Search among crystals of space group P2/c for a target density

Which of 13 crystals of space group P2/c has a density of 5.3 g/cm³, within 0.2 g/cm³? The density is calculated with MACE-MPA-0 in MACE 0.3.16, one candidate at a time.

The following table gives the mean atomic mass of each candidate, known before the search.

| candidate | mean atomic mass (u) |
|---|---|
| CaMgZnN2 | 31.56 |
| YNbO4 | 40.97 |
| TiMoGe4 | 72.39 |
| ZrSiO4 | 30.55 |
| GdTaO4 | 67.03 |
| ReMoB2 | 75.95 |
| ZrNiSi4 | 43.71 |
| CuWO4 | 51.90 |
| TiMoSi4 | 42.69 |
| NbInO4 | 45.29 |
| MgWO4 | 45.36 |
| TiAl4Mo | 41.96 |
| ZnWO4 | 52.20 |

The choice of the next candidate follows a trend from earlier results for crystals of space group P2/c: where the mean atomic mass is higher, the density is mostly higher as well.

1. The first candidate is TiMoGe4. Its density comes out as 7.6 g/cm³.
2. Too high. A crystal with a lower mean atomic mass is chosen, CuWO4 (51.90 u), and gives 7.4 g/cm³.
3. The result exceeds the target. Next comes YNbO4, whose mean atomic mass is lower at 40.97 u. Result: 5.3 g/cm³.

With this result inside the tolerance, the crystal is identified and the search is complete after three runs.